We search 10 crystals that contain sodium for a crystal whose maximum zone-centre phonon frequency without LO shift is 271 cm⁻¹ to within 10 cm⁻¹. Each candidate is calculated separately with PET-MAD-S 1.6, using UPET. The table below gives the volume per atom for each candidate, taken from earlier calculations.

| candidate | structure | volume per atom (Å³) |
|---|---|---|
| NaYAg5Ir5 | Cmm2 | 18.678 |
| NaMoN3 | cubic perovskite | 12.258 |
| NaLiCl2 | P4/mmm | 19.627 |
| NaY2Zn8In | Pmm2 | 18.625 |
| NaYCu5Ir5 | Cmm2 | 15.612 |
| NaLiV2O4 | P-3m1 | 8.773 |
| NaSnHBr2 | P4/mmm | 27.211 |
| NaNbSeS | P-6m2 | 19.104 |
| NaYAu5Ir5 | Cmm2 | 18.667 |
| Na4VSbAs4 | I222 | 26.803 |

Among crystals that contain sodium, a larger volume per atom has mostly gone with a lower maximum zone-centre phonon frequency without LO shift in earlier results. This guides which candidate to try next. NaSnHBr2 is the first candidate. Its result is 235 cm⁻¹. The result lies below the target, so we pick NaLiCl2, whose volume per atom of 19.627 Å³ is smaller. Its result is 246 cm⁻¹. Since the result is below the target, the next candidate should have a smaller volume per atom. We choose NaYAg5Ir5 (18.678 Å³), which gives 264 cm⁻¹. This crystal meets the target within the tolerance, and no further candidates need to be checked.